The target is an electronic permittivity of 10.317, with a tolerance of 0.200, and the candidates are 11 crystals of space group R3m. Their electronic permittivity is calculated individually with PBE in VASP 6.6.1. For each candidate, the table below gives the band gap obtained in previous calculations.

```
candidate,band gap (eV)
ScAlGa2N4,1.3
BaPbSO,1.9
VCu3SeS3,0.9
MgSe,2.5
SnPbO2,1.1
LiCuHBr,2.3
BaPbSeS,1.7
CuSbSO,0.6
HfSiC2,1.3
MgAlGaO4,2.8
BaSrSO,2.2
```

In earlier results for crystals of space group R3m, the band gap and the electronic permittivity mostly move in opposite directions, a larger band gap corresponding to a lower electronic permittivity. This trend directs the search.

LiCuHBr is calculated first and gives 4.266. The result falls short of the target. The next candidate is therefore VCu3SeS3, whose band gap is smaller at 0.9 eV. Its result is 7.359. Being below the target, the result points to a crystal with a smaller band gap. For CuSbSO, with 0.6 eV, the calculation gives 10.318. This crystal is therefore the one sought, and the search ends.